Goal: a maximum zone-centre phonon frequency without LO shift of 465.94 cm⁻¹ for Al2AsP (P3m1), within 0.50 cm⁻¹, by choice of biaxial strain in the (0001) plane. The runs are done with r2SCAN in the unnamed plane-wave code. The calculations can be set up for the following settings and no others: -0.75, 0, +0.75 and +1.5 %.

A first run at 0 % returns 469.44 cm⁻¹.

This is too high, and one run does not show which way to go. A second run at −0.75 % gives 473.04 cm⁻¹.

The last two runs define a line that meets the target near +0.73 %. Running at +0.75 %, the nearest setting, gives 466.18 cm⁻¹.

The value is close enough to the target, so the search ends after three runs.